Using PET-OMAD-S in UPET, we calculate the density of ScAlInN3 (P3m1) at several settings of the biaxial strain in the (0001) plane, looking for the one that gives 5.90 g/cm³ within 0.01 g/cm³. Runs are available at -1, -0.5, 0, +0.5 and +1 % and at no other settings.

We start at 0 % and get 5.94 g/cm³. It helps to recall that stretching a crystal usually lowers its density. With the value too high, this points us toward +1 %, which gives 5.85 g/cm³. The straight line through our last two points crosses the target near +0.44 %. Running at +0.5 %, the closest setting, gives 5.90 g/cm³. That result is close enough to 5.90 g/cm³, and we can stop.